Tuning the density of In6Au2Sn (P-3m1) by biaxial strain in the (0001) plane

Problem: for In6Au2Sn (P-3m1), which biaxial strain in the (0001) plane brings the density to 8.43 g/cm³ within 0.03 g/cm³? Each trial is an r2SCAN calculation in VASP. We may compute the crystal at -2.4, -1.2, 0, +1.2 and +2.4 % and at no other setting.

The first run, at 0 %, gives 8.58 g/cm³.

With the value too high and given that stretching a crystal usually lowers its density, the search moves to +2.4 %. Result: 8.31 g/cm³.

By a straight line through the last two runs, the target lies at about +1.3 %. Running +1.2 %, the closest available, yields 8.44 g/cm³.

This matches 8.43 g/cm³ within the tolerance, which ends the search.